We search for the pressure that brings the mean nearest-neighbour distance of Cd2AsCl (R-3m) to 2.7528 Å, within 0.0040 Å, using PET-OMat-S calculations in UPET 0.3.1. Runs can be made at 0, 2, 4 and 6 GPa and at no other settings.

A first run at 0 GPa gives 2.8435 Å. Because pressure usually brings the atoms closer together, a value that is too high points to the next setting, 4 GPa. It gives 2.7779 Å. By linear estimate from the last two runs, the target lies at about 5.5 GPa. The run at 6 GPa, the nearest setting available, gives 2.7538 Å. This lies within the tolerance, and the search is complete.